The aim was to find the share of Ga replaced by In at which the volume per atom of AlGa3SbP3 (Pmm2) reached 23.06 Å³, within 0.20 Å³. This was done with PET-OMat-S calculations in UPET. The calculations were restricted to the settings 0, 16.7, 66.7, 83.3 and 100 %, and no other values were accessible.

At 83.3 %, the first run gave 26.33 Å³.

The value was too high. Since one run alone did not show which way to go, a second run followed at 16.7 %, giving 23.60 Å³.

Drawing a straight line through the last two results placed the target near 4 %. The closest setting available was 0 %, and it gave 22.93 Å³.

That value was close enough to 23.06 Å³, and no further runs were made. In total the search took three runs.